Using PBEsol in VASP 6.6.1, runs at several settings of the biaxial strain in the (001) plane are made until the mean nearest-neighbour distance of Si2SnO6 (C222) lies within 0.0005 Å of 1.6494 Å. Calculations are available only at -2.4, -1.2, 0, +1.2 and +2.4 %.

The first run, at 0 %, gives 1.6538 Å. Given that stretching a crystal usually moves its atoms apart and that the present value is too high, the next run uses -2.4 %. Its result is 1.6491 Å. This run is within the tolerance, and the search concludes after two runs.